# Search over share of Te replaced by Se for a chosen Debye temperature of CdTe (zinc blende)

The question was at which share of Te replaced by Se the Debye temperature of CdTe (zinc blende) would be 177.86 K, with a tolerance of 1.00 K. It was answered by runs with PET-OMAD-S in UPET 0.3.1. At no setting other than 0, 25, 50, 75 and 100 % was a run possible.

The first run, at 25 %, gave 158.11 K. The result fell short of the target, but one run alone did not indicate the direction. A second run at 50 % gave 164.20 K.

Since the previous step had not gone far enough, the next run went on to 75 %. It gave 171.04 K. A straight line through the last two runs reached the target at about 100 %. The nearest available setting, 100 %, gave 177.74 K. The target of 177.86 K was thereby met within the tolerance, and the search ended after four runs.